Among 12 films that contain sodium, one with a band gap of 5.090 eV, within 0.200 eV, is sought. Calculations with PBEsol in VASP are run one candidate at a time.

Earlier calculations give the mean nearest-neighbour distance of each candidate. The table lists these values.

| candidate | crystal structure | film | mean nearest-neighbour distance (Å) |
|---|---|---|---|
| NaBF4(100) | Cmcm | 10.2 Å | 1.5577 |
| NaFe2Sb2(100) | I4/mmm | 6.9 Å | 2.6058 |
| BaNa2Zn6Sn6(100) | – | 7 Å, Na at the surface | 2.8390 |
| Na3Sb(0001) | P6_3/mmc | 9.5 Å | 3.0825 |
| NaInTe2(101) | I4/mcm | 8.1 Å | 2.8741 |
| NaYBi(100) | I4/mmm | 7.2 Å | 3.1379 |
| NaSbO2(001) | C2/c | 10.9 Å | 2.0646 |
| Na2O(111) | antifluorite | 19.2 Å | 2.3947 |
| NaTaO3(001) | Pnma | 10.9 Å | 1.9929 |
| NaLiCl2(110) | – | 7 Å, Na at the surface | 2.5427 |
| NaYbS2(11-20) | R-3m | 5.8 Å | 2.6315 |
| NaSnN(11-20) | P6_3mc | 6.6 Å | 2.1513 |

Among films that contain sodium, a larger mean nearest-neighbour distance mostly goes with a smaller band gap. This follows from earlier results and guides the search. NaYBi(100) is the first candidate. It gives 0.000 eV. Too low. A crystal with a smaller mean nearest-neighbour distance is next. NaSnN(11-20) has 2.1513 Å and gives 0.775 eV. The result is below the target. The next choice is NaBF4(100), with a smaller mean nearest-neighbour distance of 1.5577 Å. It gives 7.794 eV. This is too high, so the next candidate has a larger mean nearest-neighbour distance: NaSbO2(001), with 2.0646 Å. It gives 1.524 eV. This is under the target. Next is NaTaO3(001), with a smaller mean nearest-neighbour distance of 1.9929 Å. The result is 2.921 eV. This search closes without a result. The target is 5.090 eV. The results so far place the wanted mean nearest-neighbour distance between 1.5577 Å and 1.9929 Å. No untried candidate has a value there. The best result was 2.921 eV, for NaTaO3(001).